**The band gap across crystals of space group R3m and the choice of a candidate**

We search 12 crystals of space group R3m for a crystal with a band gap of 2.44 eV, accepting deviations up to 0.08 eV. Each candidate is calculated separately with HSE06 in VASP. The geometries entering the calculations had been obtained earlier by relaxation with PBE+D3(BJ). The following table lists the mean atomic mass of each candidate, which is already known.

| candidate | mean atomic mass (u) |
|---|---|
| ScBiTe2S | 108.24 |
| InSbTe2Se | 114.15 |
| BiSb3Te6 | 133.99 |
| TaVW2O11 | 51.70 |
| Sb3AsTe5S | 111.03 |
| Bi2Sb2Te3S3 | 114.05 |
| MoTeS | 85.20 |
| MoAsF | 63.29 |
| InSbTe2S | 104.77 |
| AlGaO3 | 28.94 |
| ZnSiN2 | 30.37 |
| ScBiTe3 | 127.35 |

Since earlier results for crystals of space group R3m show a smaller band gap mostly accompanying a higher mean atomic mass, this relation serves as a guide in the search.

1. The calculation for ScBiTe2S, the first candidate, yields 0.84 eV.
2. Since the result lies below the target, we turn to a crystal with a lower mean atomic mass, namely TaVW2O11 at 51.70 u. It gives 2.47 eV.

This crystal thus meets the target within the tolerance, which concludes the search after two runs.